Which of the sheets that contain sulfur has the electron affinity we are after?

The search is for one of 12 sheets that contain sulfur with an electron affinity of 5.31 eV, give or take 0.07 eV. Each candidate is calculated in turn with r2SCAN+D3(BJ) in GPAW 26.7.0.

We can start from earlier results, which give the following values of band gap for the candidates.

```
candidate           form  band gap (eV)
Sb4Se3S3        2 layers          1.226
Mo2TeSe2S       2 layers          1.329
W2MoSe2S4   single layer          1.786
HfPtS4      single layer          1.107
Mo2Se3S         2 layers          1.138
SiS2            3 layers          1.967
TiZnAs2S8       2 layers          0.615
GaS             4 layers          2.091
GeSnSe2S2       2 layers          0.454
HfSnS4          2 layers          0.648
MnS2            2 layers          0.591
In6Te2Se3S      2 layers          1.395
```

For sheets that contain sulfur, earlier results show that band gap and electron affinity tend to move in opposite directions: a larger band gap mostly means a smaller electron affinity. We use this to pick the next candidate.

First up is Mo2TeSe2S, and its electron affinity is 4.15 eV. Since the value falls short, we look for a smaller band gap and choose MnS2, with 0.591 eV. Its result is 5.31 eV. So this is the crystal we set out to find, and it took two runs to get there.